The task was to find a crystal with an electronic permittivity of 1.97, within 0.05, among 14 crystals that contain fluorine. Calculations used PBE+D3(BJ) in the unnamed plane-wave code, one crystal after another. The minimum direct gap of every candidate was already known from earlier calculations. Here they are.

```
candidate        minimum direct gap (eV)
PbF4 (I4/mmm)                      2.183
ZrHfF8 (C222)                      5.788
SnF4 (I4/mmm)                      3.441
PF5 (I4/m)                         6.015
BiF5 (I4/m)                        2.343
TiF4 (I4/mmm)                      3.061
GeF4 (I4/mmm)                      4.176
Sc2Br3F3 (R3)                      3.166
AsF5 (I4/m)                        3.993
LiAsF4 (C2/m)                      3.223
AsH4F (Cmc2_1)                     4.899
BaSnF4 (P4/nmm)                    3.591
NbF5 (I4/m)                        4.529
KF (rock salt)                     6.172
```

The choice followed earlier results for crystals that contain fluorine. In these, the electronic permittivity was mostly lower where the minimum direct gap was larger.

The search began with LiAsF4, which gave 2.74. Too high. The next candidate needed a larger minimum direct gap. ZrHfF8 had 5.788 eV and gave 2.65. The result was above the target. We chose KF, whose minimum direct gap was larger at 6.172 eV. It gave 1.98. The crystal matched the target. We stopped here.